We look for a crystal with a maximum zone-centre phonon frequency without LO shift of 668.4 cm⁻¹, within 10.0 cm⁻¹, among 10 crystals of three elements. Each candidate is calculated separately with LDA, using SIESTA 5.4.2.

The table below gives the mean nearest-neighbour distance of each candidate, taken from earlier calculations.

| candidate | mean nearest-neighbour distance (Å) |
|---|---|
| CdHgS2 (P3m1) | 2.5159 |
| Ca2PI (P3m1) | 2.8660 |
| CaMgS2 (P4/mmm) | 2.6962 |
| TaNbP2 (Imm2) | 2.5005 |
| TaNbCo6 (P4/mmm) | 2.5131 |
| In2BiAs (P-4m2) | 2.7195 |
| CdCoO2 (P-4m2) | 1.9795 |
| Ge2Bi2Se5 (P-3m1) | 2.8281 |
| AlInO3 (R3m) | 1.9234 |
| Li2InPb (Heusler) | 2.9304 |

Previous work on crystals of three elements indicates that a larger mean nearest-neighbour distance usually accompanies a lower maximum zone-centre phonon frequency without LO shift. This relation helps decide which candidate to try next. Starting with CaMgS2, we obtain 329.8 cm⁻¹. The result lies below the target, so the next choice is AlInO3, with a smaller mean nearest-neighbour distance of 1.9234 Å. This gives 669.5 cm⁻¹. After two runs, the target is reached: AlInO3 gives 669.5 cm⁻¹, close enough to 668.4 cm⁻¹.